Picking one of the crystals that contain nitrogen to match a Young's modulus

Among 17 crystals that contain nitrogen, I searched for a Young's modulus of 94.5 GPa within 10.0 GPa, running SevenNet-0 in SevenNet for one candidate at a time.

The table lists the volume per atom for each candidate, from previous calculations.

```
candidate      structure  volume per atom (Å³)
Zr2Hf2NbN5          C2/m                  11.8
TiMo2N          P6_3/mmc                  13.1
ZrNbN2            P4/nmm                  12.0
Sc3GaInN5            R3m                  11.4
YScN2             P4/mmm                  13.3
AlGa2P2N            Imm2                  17.4
Hf2MoN3            P-3m1                  11.2
Ba2IN               R-3m                  32.4
Zr2TiN3           P2_1/m                  11.5
SiGe3N4O2             P1                  13.7
YIn7N8              Cmmm                  13.3
Li16Sb2N8O           R-3                  10.0
HfTa3Nb2N6            Cm                  11.1
YAl2InN4            C2/m                  11.3
Ti3Nb2N5            R-3m                  10.2
NbW2CN2             P3m1                  10.8
CuAg2SeC3S2N3         Cm                  22.1
```

Among crystals that contain nitrogen, a larger volume per atom has mostly gone with a lower Young's modulus in earlier results, so the search uses that. Zr2Hf2NbN5 first: 257.5 GPa. The result is too high. CuAg2SeC3S2N3, whose volume per atom is 22.1 Å³ and so larger, gives 10.8 GPa. A straight line through the last two results puts the target at a volume per atom of about 18.6 Å³. The closest remaining candidate is AlGa2P2N (17.4 Å³), which gives 89.5 GPa. This crystal meets the target within the tolerance. Total: three runs.